MgO (rock salt): thickness of a film with (001) faces needed for a given band gap

Goal: find the thickness of a film with (001) faces at which the band gap of MgO (rock salt) reaches 3.62 eV, within 0.01 eV. Calculated with PBE+D3 in GPAW 26.7.0. The available settings are 4.3, 6.4, 8.5 and 10.6 Å. Nothing in between can be run.

First run at 4.3 Å: 3.37 eV.

Too low at the first run, which sat at the edge of the settings. So we can only go one way. The next run uses 8.5 Å. Result: 3.62 eV. This is within the tolerance of the target. The search ends.